### Tuning the mean nearest-neighbour distance of MgHg4S5 (I-4) by strain along [110] under uniaxial stress

The mean nearest-neighbour distance of MgHg4S5 (I-4) should come to 2.5030 Å, within 0.0005 Å. The strain along [110] under uniaxial stress that achieves this is sought with PBEsol in VASP 6.6.1. The available settings are -3, -1.5, 0, +1.5 and +3 %, and nothing in between can be run.

Run one: 0 %, giving 2.4981 Å. Because stretching a crystal usually moves its atoms apart, a value that is too low calls for a move toward +3 %. There the result is 2.5027 Å. Close enough to 2.5030 Å. The search stops after two runs.